# Finding the biaxial strain in the (0001) plane that gives AlGaSbAs (P3m1) a chosen minimum direct gap

The question here is at which biaxial strain in the (0001) plane the minimum direct gap of AlGaSbAs (P3m1) reaches 0.402 eV, to within 0.010 eV. We answer it with LDA calculations in VASP. The runs are restricted to -2, -1, 0 and +1 %. No other settings can be used.

The first run, at +1 %, gives 0.199 eV. The first setting tried sits at the edge of the range, and the result was too low. Only settings on one side are left to try. 0 % comes next and yields 0.277 eV. On a straight line through the two most recent points, the target would be met at about -1.6 %. The closest available setting, -2 %, gives 0.401 eV. That is close enough to the target of 0.402 eV, and the search stops after three runs.